Among 9 films that contain molybdenum, a crystal with a density of states near the Fermi level of 0.423 states/eV per atom, within 0.020 states/eV per atom, is sought. Each density of states near the Fermi level comes from a PBE calculation in GPAW 26.7.0, done one candidate after another. For the candidates, earlier calculations provide the mean nearest-neighbour distance listed here.

| candidate | crystal structure | film | mean nearest-neighbour distance (Å) |
|---|---|---|---|
| TiMoSi4(110) | F222 | 6.1 Å | 2.4531 |
| ZrMoN2(11-20) | P-6m2 | 7.3 Å | 2.0572 |
| TaWMo(11-20) | P3m1 | 9.1 Å | 2.6870 |
| V3Mo2B10(11-20) | – | 8 Å, Mo at the surface | 1.8959 |
| W3Mo2(100) | C2/m | 6.5 Å | 2.6170 |
| WMoC(010) | Pna2_1 | 9.1 Å | 2.0798 |
| MoGe2(110) | I4/mmm | 11.8 Å | 2.6190 |
| Ta2Mo3(001) | – | 8 Å, Ta at the surface | 2.7045 |
| NbMo2As3(001) | – | 10 Å, Nb at the surface | 2.5220 |

The choice is guided by earlier results for films that contain molybdenum: those with a larger mean nearest-neighbour distance mostly have a higher density of states near the Fermi level. Starting with W3Mo2(100), the density of states near the Fermi level comes out as 1.026 states/eV per atom. Since the result is too high, V3Mo2B10(11-20) is chosen for its smaller mean nearest-neighbour distance (1.8959 Å). It gives 0.429 states/eV per atom. The search is complete, since this crystal's result is within the tolerance.